Matching a wanted band gap within a set of crystals of space group P2/m

The task is to find, among 13 crystals of space group P2/m, one whose band gap is 0.625 eV, within 0.070 eV. Candidates are calculated one after another with LDA in CP2K 2026.2. The table below lists the mean nearest-neighbour distance for each candidate, taken from earlier calculations.

| candidate | mean nearest-neighbour distance (Å) |
|---|---|
| Y2AlInN4 | 2.2322 |
| YScIn2N4 | 2.2857 |
| ZrTiTe4 | 2.7710 |
| ScAgI4 | 2.8631 |
| Cd3SeS2 | 2.7042 |
| ScAlCu2O4 | 1.8593 |
| InCuBr4 | 2.6312 |
| Y2AlGaN4 | 2.1939 |
| AlCu | 2.5137 |
| In4Se3S3 | 2.6010 |
| AlGaCu2O4 | 1.8632 |
| As4Te4SeS | 2.7493 |
| Y2ScInN4 | 2.3092 |

Earlier results for crystals of space group P2/m point to a trend. A larger mean nearest-neighbour distance mostly comes with a smaller band gap, so we pick candidates accordingly.

We start with InCuBr4. Its band gap comes out as 0.217 eV. Because the result is too low, AlCu is calculated next. Its mean nearest-neighbour distance of 2.5137 Å is smaller, and it yields 0.000 eV. With AlCu, the value moved the wrong way despite the guide, which shows that the mean nearest-neighbour distance does not decide everything. We carry on. Because the result is too low, Y2AlInN4 is calculated next. Its mean nearest-neighbour distance of 2.2322 Å is smaller, and it yields 1.385 eV. From the last two results, a linear estimate places the target at a mean nearest-neighbour distance of about 2.3867 Å. Among the candidates left, Y2ScInN4 with 2.3092 Å is nearest. It gives 0.635 eV. This is the crystal we were looking for, so the search ends here.